Target: a uniaxial stress of -3.475 GPa for VWCN (P3m1), within 0.700 GPa. Parameter: strain along [1-100] under uniaxial stress. Method: PBEsol in VASP 6.6.1. Only the settings -1.6, -0.8, +0.8 and +1.6 % can be run.

A first calculation at +0.8 % yields 3.232 GPa. Given that the present value is too high and that more stretching needs more tensile stress, the appropriate next setting is -1.6 %. It gives -7.199 GPa. A straight line through the last two points meets the target at about -0.74 %, so the next run is at -0.8 %, the nearest available setting. It gives -3.488 GPa. This meets the target of -3.475 GPa within the tolerance, and the search stops here.